Problem: 13 crystals of three elements are candidates for a transverse speed of sound of 3.10 km/s, within 0.10 km/s. We calculate them one by one with PET-OMAD-S in UPET.

Below, mean nearest-neighbour distance for each candidate, taken from earlier calculations.

\begin{tabular}{lrr}
\hline
candidate & structure & mean nearest-neighbour distance (Å) \\
\hline
Ta2SiGe3 & C2 & 2.606 \\
Ti3SiC2 & P6\_3/mmc & 2.190 \\
Sr4Te3S & Pm-3m & 3.235 \\
HfTiN2 & C2/m & 2.154 \\
B3SbAs2 & Imm2 & 2.095 \\
Sc5GaAs6 & P4/mmm & 2.690 \\
HfAlC2 & P4/mmm & 2.218 \\
CaCu2Pt3 & Cmmm & 2.624 \\
Cd2TeSe & Cm & 2.692 \\
Cd4TeSe3 & Cm & 2.658 \\
LiZnP & half-Heusler & 2.456 \\
TiAl2Ru3 & P4/mmm & 2.591 \\
AgPtW2 & Pmm2 & 2.719 \\
\hline
\end{tabular}

Use the trend found earlier for crystals of three elements: a larger mean nearest-neighbour distance mostly means a lower transverse speed of sound.

Calculating Cd2TeSe first yields a transverse speed of sound of 1.54 km/s. Since the value is too low, HfAlC2 follows, its mean nearest-neighbour distance being smaller at 2.218 Å. It yields 3.59 km/s. By a straight line through the last two points, the target needs a mean nearest-neighbour distance near 2.331 Å. LiZnP, with 2.456 Å, is closest among the rest and yields 3.79 km/s. The result for LiZnP moved away from the target, against the rule of thumb, so mean nearest-neighbour distance is not all that counts. The search goes on. To bring the value down, we choose a larger mean nearest-neighbour distance. CaCu2Pt3 has 2.624 Å and gives 2.19 km/s. Linear estimate from the last two results: a mean nearest-neighbour distance of about 2.528 Å. The closest remaining candidate is TiAl2Ru3, at 2.591 Å. It gives 3.48 km/s. Too high, so the next pick has a larger mean nearest-neighbour distance: Ta2SiGe3, 2.606 Å, giving 3.14 km/s. This crystal meets the tolerance and ends the search.